**Crystals that contain mercury with a prescribed density**

Task: find, among 13 crystals that contain mercury, a crystal whose density is 6.0 g/cm³ (tolerance 0.1 g/cm³). Method: PET-OMat-S, program: UPET, one candidate per run. For each candidate, the mean atomic mass is already available:

| candidate | structure | mean atomic mass (u) |
|---|---|---|
| ZnCd2HgS4 | P3m1 | 77 |
| HgAs2O6 | P-31m | 50 |
| Zn5HgS6 | Pm | 60 |
| Mg2HgTe3 | P3m1 | 105 |
| MgTaHg6 | P-6m2 | 176 |
| MnHgPI | P3m1 | 103 |
| HgCdSe2 | P3m1 | 118 |
| ZnHg5Te6 | I222 | 153 |
| CdNi4HgO8 | I-4m2 | 48 |
| Cd3Hg3SeS5 | Cm | 98 |
| Hg3TeSe2 | P3m1 | 148 |
| Cd3Hg3TeS5 | P3m1 | 102 |
| Cd3HgSe4 | R-3m | 107 |

For crystals that contain mercury, earlier results indicate that the density is mostly higher where the mean atomic mass is higher. The choice of candidates follows this trend.

We start with ZnCd2HgS4. The result is 5.2 g/cm³. Too low, so a higher mean atomic mass is chosen: Cd3Hg3SeS5, at 98 u. Result: 6.0 g/cm³. The tolerance is met, and the search ends with this crystal.